Here I determine the biaxial strain in the (0001) plane at which SiGe3Sn6 (R3m) reaches a volume per atom of 30.1 Å³, within 0.1 Å³, by calculation with MACE-MPA-0 in MACE 0.3.16. The settings available to me are -0.8, 0, +0.8 and +1.6 %, and nothing in between.

At −0.8 % I obtain 29.8 Å³. With the value too low, I use the fact that stretching a crystal usually gives it more volume and pick 0 % next. This gives 30.1 Å³. This satisfies the tolerance, so no further run is needed.